Take 11 crystals that contain boron. We look for an effective electron mass of 0.386 mₑ, with a tolerance of 0.020 mₑ. We calculate one crystal after another with GLLB-SC in GPAW 26.7.0. The structures were relaxed beforehand. That was done with r2SCAN+rVV10. First, the known values. Earlier calculations give each candidate's band gap, as listed here.

```
candidate  structure  band gap (eV)
GaB2N3          Amm2          5.990
B2O3            R-3c          8.804
BN             P-6m2          7.252
AlB2N3            Cm          4.391
B2Te3           R-3c          0.798
GaBN2          P-62m          4.875
B2Se3           R-3c          1.902
Ga5BN6         P-62m          3.409
Al3B4N7           Cm          5.354
Ga2BN3          Amm2          4.161
BN          P6_3/mmc          6.365
```

We can lean on earlier results for crystals that contain boron. In those, the effective electron mass is mostly larger where the band gap is larger. So we pick candidates with that in mind. Take BN (P-6m2) first. It gives 0.825 mₑ. Too high. We move to Ga5BN6, whose band gap is smaller at 3.409 eV. That gives 0.273 mₑ. Draw a straight line through the last two results. It puts the target at a band gap of about 4.196 eV. Of the crystals left, Ga2BN3 comes nearest, at 4.161 eV. It gives 0.391 mₑ. This is close enough to 0.386 mₑ. So this crystal is the one we wanted.